Target minimum direct gap within crystals that contain zinc

Which of these 13 crystals that contain zinc has a minimum direct gap of 5.25 eV, give or take 0.10 eV? We work through them one by one with PBEsol runs in Quantum ESPRESSO.

From earlier calculations we already know the mean nearest-neighbour distance for every candidate. Here they are:

| candidate | structure | mean nearest-neighbour distance (Å) |
|---|---|---|
| ZnO | wurtzite | 1.970 |
| ZnHgPbSe3 | P3m1 | 2.606 |
| Mg6ZnO7 | R-3m | 2.107 |
| ZnBe2H6 | C222 | 1.447 |
| ZnAl2S4 | spinel | 2.342 |
| Zn2Al3InO8 | R-3m | 1.947 |
| MgZn3Se4 | I-42m | 2.455 |
| ZnSiN2 | R-3m | 1.984 |
| Zn6Te2SeS3 | Pmm2 | 2.408 |
| Zn6Cd2SeS7 | P3m1 | 2.351 |
| Zn6BeHgS8 | P3m1 | 2.287 |
| Mg3Zn2S5 | Immm | 2.528 |
| ZnCd5Se6 | R3 | 2.554 |

Earlier work on crystals that contain zinc suggests a rule of thumb: where the mean nearest-neighbour distance is larger, the minimum direct gap is mostly smaller. We follow it here.

Run 1 is Mg6ZnO7, and the minimum direct gap comes out as 3.51 eV. That falls short. Trying a smaller mean nearest-neighbour distance with ZnBe2H6 (1.447 Å) gives 5.31 eV. So this crystal is the one the search was after. Done after two runs.